I looked for the biaxial strain in the (0001) plane at which the minimum direct gap of WMoSeS3 (P3m1) hits 1.29 eV (tolerance 0.03 eV), using rev-vdW-DF2 in CP2K. Geometries come from an earlier relaxation with PBE+D3(BJ). Runs are only available at -2, -1, 0, +1 and +2 %.

First run at 0 %, result 0.99 eV.

Too low. With one point the direction is unclear, so a second run at +2 % gives 0.74 eV.

Drawing a straight line through the last two results gives about −2.4 %. At −2 %, the closest setting, the result is 1.27 eV.

Close enough to 1.29 eV, so that ends the search after three runs.